Using PBE in CP2K 2026.2, we searched for the strain along [0001] under uniaxial stress at which GaBP2 (R3m) has a uniaxial stress of -1.467 GPa, within 0.200 GPa. Only -1, -0.5, +0.5 and +1 % are available as settings for the runs.

A first calculation at -1 % yields -2.614 GPa. It is known that more stretching needs more tensile stress. The result so far was too low, so the next setting was +0.5 %. This gave 1.157 GPa. A straight line through the last two runs reaches the target at about -0.54 %. The nearest available setting is -0.5 %, which gives -1.341 GPa. The search stops here, since the result matches -1.467 GPa within the tolerance.